## Which of the crystals that contain nitrogen has the electronic permittivity we want?

The question is which of 12 crystals that contain nitrogen has an electronic permittivity of 4.6, to within 0.1. To answer it, we calculate the electronic permittivity candidate by candidate, using r2SCAN in the unnamed plane-wave code. Keep in mind that the structures were first relaxed with PBEsol, and only then were the values calculated with another method. Here is the band gap for each candidate, as found in earlier calculations:

```
candidate,band gap (eV)
Y2ScInN4 (C2/m),1.34
Si2GeN4 (R3m),3.15
YAlGaN3 (P3m1),2.17
MgScGaSnN4 (Pm),1.68
SiGe4SnN8 (R3m),2.03
ZrSi2N4 (R3m),2.58
In2C3N6 (R-3c),2.62
HfSi2N4 (R3m),2.77
AlB2N3 (P3m1),4.20
Y3ScGa2N6 (Cm),2.17
GaAlN2 (P3m1),3.21
Al2GaN3 (Cmc2_1),3.90
```

We can use a trend seen in earlier results for crystals that contain nitrogen. Those with a larger band gap mostly have a lower electronic permittivity, which tells us where to look.

1. The first candidate is GaAlN2, which gives 4.8.
2. Too high. So we look for a larger band gap and choose Al2GaN3, at 3.90 eV. Its result is 4.6.

So this is the crystal we were looking for, and the search stops here after two runs.